Calculations with PBEsol in GPAW were used to determine the thickness of a film with (10-10) faces at which the minimum direct gap of MgTe (wurtzite) reaches 2.32 eV, within 0.02 eV. The structures used here were obtained beforehand by relaxation with PBE. No settings other than 4, 8, 12 and 16 Å were considered in the calculations.

The first run, at 16 Å, gives 2.27 eV. The extreme setting used first gave too low a value. Consequently, only the settings on one side were left to be tried, and the run with 8 Å followed, yielding 2.43 eV.

The results at 8 Å and 16 Å bracket the target. A run at 12 Å, in between, gives 2.32 eV. The deviation from the target is within the tolerance. The search was therefore closed.